## Search for the thickness of a film with (010) faces that gives TlBiCl4 (Cmmm) a target electron affinity

At which thickness of a film with (010) faces does TlBiCl4 (Cmmm) have an electron affinity of 4.82 eV? A deviation of up to 0.02 eV is accepted. The search uses LDA calculations run in SIESTA 5.4.2. Structures were not relaxed in this step. They had been relaxed beforehand with PBEsol. Only the settings 5.1, 10.1, 15.2 and 20.2 Å are available for runs.

A first run at 15.2 Å gives 4.89 eV. This value is too high. One run does not show which way to go. A second run is therefore made at 20.2 Å. It gives 5.05 eV. The direction was wrong. A run at 10.1 Å follows on the other side and gives 4.83 eV. This value is within the tolerance around the target of 4.82 eV. The search is complete after three runs.